Searching films that contain silicon for a target minimum direct gap

Among 14 films that contain silicon, one with a minimum direct gap within 0.090 eV of 0.865 eV is sought. Calculations with PBEsol in VASP 6.6.1 are run for one candidate at a time.

The table below lists the mean nearest-neighbour distance of each candidate, taken from earlier calculations.

| candidate | crystal structure | film | mean nearest-neighbour distance (Å) |
|---|---|---|---|
| SiGeO4(001) | C2 | 6.3 Å | 1.6266 |
| ZnSiO3(100) | C2/m | 5.9 Å | 1.8093 |
| Zn2SiO4(110) | I-42d | 5.0 Å | 1.7043 |
| CuSi2N3(110) | Cmc2_1 | 14.2 Å | 1.7448 |
| SnSiO4(100) | Pmn2_1 | 8.9 Å | 1.8128 |
| Mg2BeSi3N6(110) | – | 10 Å, Be at the surface | 1.7638 |
| ZrSiN2F2(010) | – | 7 Å, F at the surface | 1.7443 |
| TiSiC2(11-20) | P3m1 | 9.7 Å | 1.8803 |
| BeSiAs2(110) | I-42d | 15.1 Å | 2.2609 |
| MgSiP2(010) | Pna2_1 | 4.0 Å | 2.2318 |
| Si2Ge2AsN3O2(100) | – | 10 Å, As at the surface | 1.7494 |
| ZnSiP2(110) | I-42d | 5.7 Å | 2.2319 |
| ZrSiC2(11-20) | R3m | 9.9 Å | 1.9330 |
| HfSi2C3(110) | Cmc2_1 | 5.0 Å | 1.8760 |

Among films that contain silicon, a larger mean nearest-neighbour distance has mostly gone with a smaller minimum direct gap in earlier results, and the search uses this as a guide.

Starting with Si2Ge2AsN3O2(100), the calculation gives 1.443 eV. That is too high, so a crystal with a larger mean nearest-neighbour distance comes next: TiSiC2(11-20), with 1.8803 Å. It gives 0.965 eV. By a linear estimate from the last two results, the target corresponds to a mean nearest-neighbour distance of about 1.9077 Å. Among those left, ZrSiC2(11-20) is nearest with 1.9330 Å. It gives 0.877 eV. The search ends here, since this crystal meets the target of 0.865 eV.